So here's the problem: of 11 crystals of two elements, which one has a band gap of 3.301 eV, to within 0.200 eV? We'll compute the band gap one candidate at a time, with PBE+D3 in SIESTA. We took the structures as relaxed with PBE and then ran the calculations on them. The table gives the mean atomic mass for each candidate, which we have already.

| candidate | structure | mean atomic mass (u) |
|---|---|---|
| SnO2 | P3_221 | 50.2 |
| Ga2S3 | Cc | 47.1 |
| Si3N4 | Fd-3m | 20.0 |
| RbGa3 | I-4m2 | 73.7 |
| Ca2Bi | I4/mmm | 96.4 |
| Ca2Sb | I4/mmm | 67.3 |
| La2O3 | P-3m1 | 65.2 |
| Au2S3 | Fdd2 | 98.0 |
| AlP | wurtzite | 29.0 |
| GaN | wurtzite | 41.9 |
| AlN | wurtzite | 20.5 |

Earlier results for crystals of two elements show that those with a higher mean atomic mass mostly have a smaller band gap. That gives us a way to choose the next candidate. We start with GaN, and its band gap comes out at 1.764 eV. Too low. We go to a lower mean atomic mass and take Si3N4, whose mean atomic mass is 20.0 u. That gives 3.285 eV. That meets the target of 3.301 eV within the tolerance, so this crystal is the answer. The search took two runs.